Calculations (PBE, VASP) are used to find at which strain along [110] under uniaxial stress the volume per atom of LaAlO3 (cubic perovskite) equals 11.16 Å³, to within 0.02 Å³. Only the settings -3, -1.5, 0, +1.5 and +3 % are available for calculation.

The search begins at +3 %, which gives 11.26 Å³. Result so far: too high. It is known that stretching a crystal usually gives it more volume. Accordingly, +1.5 % was run next and gave 11.16 Å³. The value is within the tolerance, and the search was stopped here, after two runs.